**Search over share of Zr replaced by Nb for a wanted volume per atom of ZrB2 (P6/mmm)**

At which share of Zr replaced by Nb would the volume per atom of ZrB2 (P6/mmm) come to 9.748 Å³, within 0.050 Å³? This was determined by PBEsol calculations in VASP 6.6.1. Runs were possible only at the following settings: 0, 33.3, 66.7 and 100 %.

The search began at 0 %, which gave 10.088 Å³. A value that was too high came from the first run, which had used the setting at the end of the range. The search therefore continued with 33.3 % on the only side left, and this run gave 9.725 Å³.

This value was accepted as within the tolerance, which ended the search. The runs, interpolated, gave about 31.2 % as the setting for exactly 9.748 Å³.